The strain along [001] under uniaxial stress is sought at which the mean nearest-neighbour distance of MgHfTiO5 (Amm2) reaches 1.948 Å, within 0.001 Å. This is answered by calculations with PBEsol in VASP. No settings other than -3.6, -2.4, -1.2 and 0 % can be used for the runs.

The starting point is 0 %. There, 1.952 Å is found. The present value is too high. The side to search is set by a known relation: stretching a crystal usually moves its atoms apart. Accordingly −1.2 % is used. It yields 1.948 Å. This meets the target: 1.948 Å at −1.2 %. The total is two runs.